### Screening crystals of four elements for a target formation energy

Target: a formation energy of −1.82 eV/atom, within 0.08 eV/atom, among 8 crystals of four elements. Each candidate is calculated in turn with r2SCAN in VASP. The mean atomic mass of each candidate is already known:

```
candidate          mean atomic mass (u)
Zr2Hf2SeS7 (Cm)                      70
MgZnCdO3 (P1)                        42
BaSrTi2O6 (Fm-3m)                    42
KLi2InF6 (Fm-3m)                     28
ZrHfTi4N6 (Cm)                       45
Al6As4PN (Pm)                        42
KScSn2O6 (P4/mmm)                    42
TaRuCN (P-6)                         77
```

The choice is guided by earlier results for crystals of four elements: where the mean atomic mass is higher, the formation energy is mostly higher as well.

BaSrTi2O6 comes first and gives −3.47 eV/atom.

Too low, so we move to a higher mean atomic mass: Zr2Hf2SeS7, with 70 u, gives −1.78 eV/atom.

The result is within tolerance, and the search ends with this crystal after two runs.